# How to find the thickness of a film with (010) faces that gives NiCu5 (C2/m) a wanted mean nearest-neighbour distance

Our question is simple to state: what thickness of a film with (010) faces brings the mean nearest-neighbour distance of NiCu5 (C2/m) to 2.43 Å, to within 0.01 Å? Calculations with PBEsol in GPAW 26.7.0 will tell us. Runs are available at 3.8, 7.5, 11.3 and 15.1 Å and at no other settings.

We start at 11.3 Å and get 2.47 Å. Since the value is too high and one run gives no direction, we probe at 7.5 Å. This gives 2.45 Å. We are closer but not there yet. A run further on, at 3.8 Å, gives 2.43 Å. This result is close enough to the target, so the search stops after three runs.